A screen of crystals that contain hafnium for a given mean nearest-neighbour distance

We search among 16 crystals that contain hafnium for one with a mean nearest-neighbour distance of 1.98 Å. A difference of 0.03 Å is allowed. Each candidate is calculated in turn with PET-MAD-S 1.6 in UPET. The known values of the mean atomic mass are these:

```
candidate     structure  mean atomic mass (u)
Hf3CN2             C2/m                    96
HfWO4             I-4m2                    71
HfWC2             P-6m2                    97
HfTa2Ge6           C222                   108
HfWSi4Sn2O16      P-4m2                    40
HfTaC2             R-3m                    96
HfSiO4             Cmmm                    45
HfSi3Ge2C2         P3m1                    54
Hf3P2S3           P-62m                    87
HfTiO4             Pmmm                    48
Hf3C2          P6_3/mmc                   112
HfTiPb2O6          Pmm2                    74
HfTiW2O8           Pmmm                    60
Hf2TaNbGe4         Pmmm                   115
Zr5HfC3N3            Cm                    59
Hf2WMoN4          P-6m2                    87
```

Earlier results hold a useful hint for crystals that contain hafnium. Those with a higher mean atomic mass tend to have a larger mean nearest-neighbour distance. So the mean atomic mass guides the search.

The first candidate is HfTa2Ge6. Its mean nearest-neighbour distance comes out as 2.67 Å. The value is above the target. Next comes HfTiO4, whose mean atomic mass is lower at 48 u. The result is 2.00 Å. This is the crystal we want. It took two runs to find it.